**Tuning the density of Hf3P2S3 (P-62m) by share of S replaced by Se**

At which share of S replaced by Se does the density of Hf3P2S3 (P-62m) come to 7.669 g/cm³, within 0.050 g/cm³? I used PET-OMat-S calculations in UPET to find out. Calculations are possible at 0, 33.3, 66.7 and 100 % only, and at no other setting.

A first calculation at 0 % gives 7.357 g/cm³.

My first run used a setting at one end of the range, and its value came out too low. That leaves only the settings on one side, so I ran 66.7 % next. It gives 7.972 g/cm³.

A straight line through the two latest runs points to about 34 %. The nearest available setting is 33.3 %, where I obtained 7.674 g/cm³.

The result meets the target of 7.669 g/cm³ within the tolerance, so the search ends after three runs.